### Ti2TeSe2S (P3m1): tuning the lattice parameter c through the pressure

For Ti2TeSe2S (P3m1), the lattice parameter c depends on the pressure. The aim is a lattice parameter c of 11.80 Å, within 0.04 Å. We calculate it with PBE+D3(BJ) in GPAW. The choice of setting is limited. A run can be made at 0, 2, 4 and 8 GPa only.

The search starts at 0 GPa, which gives 12.54 Å. So far the result is too high. It is known that pressure usually shortens the lattice parameters. The search therefore moves to 2 GPa. The value there is 12.22 Å. A linear estimate from the last two results points to about 4.6 GPa. We take the closest setting, 4 GPa, and obtain 12.04 Å. Drawing a straight line through the last two points, we expect the target near 6.7 GPa. The run at 8 GPa, the nearest setting, gives 11.82 Å. This is within the tolerance. No further run is needed.